Selecting among crystals that contain lead a crystal with a prescribed band gap

Among 10 crystals that contain lead, one is sought whose band gap equals 1.5 eV within 0.1 eV. The candidates are calculated one after the other with TASK in GPAW. The structures entering these calculations were taken from an earlier relaxation with HSE06. The table below lists the mean atomic mass of each candidate, which is already known.

```
candidate  structure  mean atomic mass (u)
SnPbTe2          R3m                145.28
SnPbSe2          R3m                120.96
MgZnPbSe3       P3m1                 88.97
SnPb5S6         C2/m                112.26
ZnSnPbSe3       P3m1                104.70
CaPbP2         I-42d                 77.31
ZrSnPb2O6       Pmm2                 72.03
ZnCdPbSe3       P3m1                103.65
MgPbP2         I-42d                 73.36
Ge3PbTe4          Cm                116.94
```

The choice is guided by earlier results for crystals that contain lead: where the mean atomic mass is higher, the band gap mostly takes a smaller value. The first candidate is SnPb5S6, whose band gap comes out as 1.1 eV. The result lies below the target. The next choice is therefore ZnCdPbSe3, whose mean atomic mass of 103.65 u is lower. Its result is 2.2 eV. The last two results suggest, by a linear estimate, a mean atomic mass of about 109.13 u. ZnSnPbSe3 is closest among those left, at 104.70 u. It yields 1.5 eV. At 1.5 eV, the result for ZnSnPbSe3 meets the target of 1.5 eV, and the search is complete after three runs.